Calculations with LDA in GPAW 26.7.0, one candidate at a time, are used to find which of 11 films with (11-20) faces has an electron affinity of 2.9 eV, within 0.1 eV. These calculations start from structures that had already been relaxed with r2SCAN.

For each candidate, the band gap is available from earlier calculations, as listed here.

| candidate | crystal structure | film | band gap (eV) |
|---|---|---|---|
| SrAl2GaAs(11-20) | P3m1 | 4.2 Å | 0.67 |
| Ca3SeS2(11-20) | P-6m2 | 6.0 Å | 1.67 |
| MgO(11-20) | wurtzite | 13.2 Å | 3.09 |
| MgZnTe2(11-20) | R3m | 4.4 Å | 2.72 |
| GaInP2(11-20) | R3m | 4.0 Å | 1.81 |
| AlGaSbAs(11-20) | R3m | 8.3 Å | 0.89 |
| BeCdHgSe3(11-20) | P3m1 | 6.1 Å | 1.41 |
| Ga2AsN(11-20) | R3m | 5.4 Å | 0.31 |
| YTlS2(11-20) | R-3m | 7.9 Å | 1.77 |
| Al2AsP(11-20) | R3m | 3.9 Å | 2.11 |
| GaAlAs2(11-20) | P3m1 | 16.0 Å | 1.11 |

Earlier calculations on films with (11-20) faces show that the electron affinity mostly decreases as the band gap increases. This rule, which we apply only to films with (11-20) faces, guides the choice.

1. Starting with AlGaSbAs(11-20), we find an electron affinity of 4.1 eV.
2. This is too high, so we turn to a crystal with a larger band gap: MgZnTe2(11-20), with 2.72 eV. It gives 3.2 eV.
3. Since the value is too high, we look for a larger band gap. MgO(11-20), at 3.09 eV, gives 2.9 eV.

This is the crystal we were looking for, so the search ends after three runs.